Which of 10 crystals that contain molybdenum attains a density of 7.41 g/cm³, within a tolerance of 0.30 g/cm³? Candidates are calculated in turn, at the r2SCAN level in the unnamed code. The mean atomic mass is already known for every candidate and is listed in the following table.

```
candidate	structure	mean atomic mass (u)
CrMo3N4	P-3m1	49.48
Mo2SbP	P-6m2	86.16
Ta2ZnMo	Heusler	130.81
CoMoSi4	P4/mmm	44.54
WMoSiGe	Pmm2	95.13
W3Mo2N5	P-6m2	81.35
Ta2InMo	Heusler	143.17
TiMoN	I4_1md	52.61
ZrTi6MoS16	Immm	41.14
TaNbMoC3	I4mm	67.64
```

Earlier results for crystals that contain molybdenum show that those with a higher mean atomic mass mostly have a higher density, and this guides the choice of candidate. Starting with WMoSiGe, one obtains a density of 10.30 g/cm³. As the result exceeds the target, the next candidate should have a lower mean atomic mass. TaNbMoC3, with 67.64 u, yields 10.28 g/cm³. The next candidate, CoMoSi4, has a lower mean atomic mass, namely 44.54 u, since the last result was too high. Its value is 5.29 g/cm³. Of the candidates not yet calculated, TiMoN, with a mean atomic mass of 52.61 u, lies nearest to the linear estimate of 54.35 u. It gives 7.30 g/cm³. The result agrees with the target of 7.41 g/cm³ to within the tolerance, so this crystal is the one required.